For TaC (rock salt) I look for the pressure that brings the volume per atom to 10.731 Å³ within 0.010 Å³. The runs are PBEsol calculations done in VASP 6.6.1. For this question I am restricted to runs at 0, 2, 4, 6 and 8 GPa.

I start at 2 GPa and obtain 10.903 Å³. So far the result is too high. It is known that pressure lowers the volume per atom. This points me to 6 GPa, and that run gives 10.783 Å³.

A linear estimate from the last two runs puts the target near 7.7 GPa. I run at 8 GPa, the closest available setting, and get 10.726 Å³. This is within the tolerance, so I stop here.